You want to know which of 10 crystals that contain zinc comes to a formation energy of -1.013 eV/atom, give or take 0.050 eV/atom. I work through them one at a time with PBE+D3(BJ) in SIESTA 5.4.2.

Each candidate's mean atomic mass, already known beforehand, is in the table below.

| candidate | structure | mean atomic mass (u) |
|---|---|---|
| MgZn6O7 | Imm2 | 37.76 |
| ZnIn2Te4 | I-42m | 115.06 |
| Zn4CdSe5 | I-4m2 | 76.88 |
| Mg2Zn3SnSe3S3 | P31m | 58.05 |
| MgZnS10 | C2/m | 34.19 |
| MgZnCdS3 | Cmc2_1 | 49.71 |
| ZnGa2Se4 | Ama2 | 74.39 |
| ZnIn2Te3Se | Cm | 108.11 |
| MgZnCd2Te4 | I-4 | 103.11 |
| MgZnO2 | Pmc2_1 | 30.42 |

The choice follows a trend from earlier results for crystals that contain zinc: a higher mean atomic mass mostly comes with a higher formation energy.

My first calculation is for ZnGa2Se4 and gives -0.603 eV/atom. That is too high, so I take a crystal with a lower mean atomic mass next: MgZnCdS3, whose mean atomic mass is 49.71 u. It gives -0.992 eV/atom. This meets the target -1.013 eV/atom within the tolerance, and the search ends with this crystal.